**Screening crystals of three elements for a target minimum direct gap**

Among 13 crystals of three elements, we seek one whose minimum direct gap equals 5.5 eV within 0.2 eV, evaluating the candidates one after another with HSE06@PBE in GPAW 26.7.0. Before these calculations, the structures had been relaxed with r2SCAN.

The mean atomic mass is already known for every candidate and is listed in the table below.

| candidate | structure | mean atomic mass (u) |
|---|---|---|
| SrCO3 | R-3c | 29.53 |
| Ta2Nb4Se15 | Cm | 91.34 |
| K2CO3 | C2/c | 23.03 |
| NaNO3 | R-3c | 17.00 |
| Cd3Te2Se | Imm2 | 111.90 |
| K2As4S7 | C2/c | 46.33 |
| Si3GeO8 | P3 | 23.74 |
| Pb2SeS | P4/nmm | 131.36 |
| YNbO4 | Imm2 | 40.97 |
| CsInS2 | I4/mcm | 77.96 |
| LiZnSb | P6_3mc | 64.69 |
| MgZn7O8 | Cm | 38.12 |
| Mg6Te5Se | Cmmm | 71.90 |

For crystals of three elements, earlier results indicate that the minimum direct gap is mostly smaller where the mean atomic mass is higher, and the search made use of this.

We begin with Cd3Te2Se, which gives 1.2 eV. With the result too low, the search moves to K2As4S7, whose mean atomic mass of 46.33 u is lower, and obtains 2.7 eV. To raise the result, we choose a crystal with a lower mean atomic mass, NaNO3 at 17.00 u, which gives 5.5 eV. That places it within the tolerance, and the search concludes after three runs.